### The strain along [110] under uniaxial stress at which TaP (I4_1md) reaches a target mean nearest-neighbour distance

The aim of this experiment is to find the strain along [110] under uniaxial stress at which TaP (I4_1md) has a mean nearest-neighbour distance of 2.4994 Å, with a tolerance of 0.0002 Å. The runs use LDA in GPAW 26.7.0. We can perform runs at -0.8, 0, +0.8 and +1.6 %, but at no other settings.

A first calculation at +0.8 % returns 2.4988 Å. So far the result is too low. It is known that stretching a crystal usually moves its atoms apart. The search therefore continues with +1.6 %, and the calculation returns 2.4993 Å. The result lies close enough to the target of 2.4994 Å, and the search stops after two runs.